A search among crystals that contain molybdenum for a given formation energy

The target is a formation energy of -0.72 eV/atom, within 0.03 eV/atom. There are 12 crystals that contain molybdenum to choose from. Each is calculated in turn with PBE in VASP.

The volume per atom of every candidate is known from earlier calculations. We list them below.

| candidate | volume per atom (Å³) |
|---|---|
| Ti2V3Mo3 (Pmm2) | 15.1 |
| HfW2MoN4 (P3m1) | 10.6 |
| TaNb3Mo2C3 (P3m1) | 13.6 |
| TiMo5 (P4/mmm) | 15.8 |
| WMoSi4 (P4/mmm) | 13.6 |
| NiAgMo2 (Pmm2) | 14.9 |
| W2MoSi6 (Immm) | 13.6 |
| Mo3B2 (P4/mbm) | 11.5 |
| NbMo3N4 (P-6m2) | 10.3 |
| TiMo3N4 (P2/m) | 10.0 |
| KYMo2O6 (P-6m2) | 13.5 |
| Ti2WMoCN (Imm2) | 12.7 |

Among crystals that contain molybdenum, a larger volume per atom mostly goes with a higher formation energy. This follows from earlier results and guides the search. The search begins with NiAgMo2. Its formation energy is 0.34 eV/atom. This is too high, so the next candidate has a smaller volume per atom: HfW2MoN4, with 10.6 Å³. It gives -0.52 eV/atom. The result is above the target. The next choice is TiMo3N4, with a smaller volume per atom of 10.0 Å³. It gives -0.72 eV/atom. The result for TiMo3N4 is -0.72 eV/atom, which meets the target of -0.72 eV/atom. The search needed three runs.